Finding a suitable minimum optical phonon frequency among crystals that contain platinum

We have 8 crystals that contain platinum and want one whose minimum optical phonon frequency is 83.5 cm⁻¹, give or take 3.0 cm⁻¹. The minimum optical phonon frequency is calculated with MACE at the MACE-MPA-0 level, one crystal at a time.

The table below lists the volume per atom of each candidate, taken from earlier calculations.

| candidate | volume per atom (Å³) |
|---|---|
| PtSnPbC (P3m1) | 21.515 |
| VPt2 (Immm) | 14.696 |
| Cu5Pt (Cmmm) | 12.695 |
| Al2CoPt (Heusler) | 13.115 |
| Ni6PtRuSi8 (Pm) | 12.768 |
| MnFeCoPt (P4mm) | 13.245 |
| Pt3SiGe (Cmcm) | 15.908 |
| CoPt (Imm2) | 13.552 |

We can use earlier results for crystals that contain platinum here: those with a larger volume per atom mostly have a lower minimum optical phonon frequency, so this guides the choice.

First, Al2CoPt: the calculation gives 144.2 cm⁻¹. Since the value is too high, we look for a larger volume per atom. VPt2 has 14.696 Å³, and its result is 84.7 cm⁻¹. This is within the tolerance, so this crystal is the one we were looking for.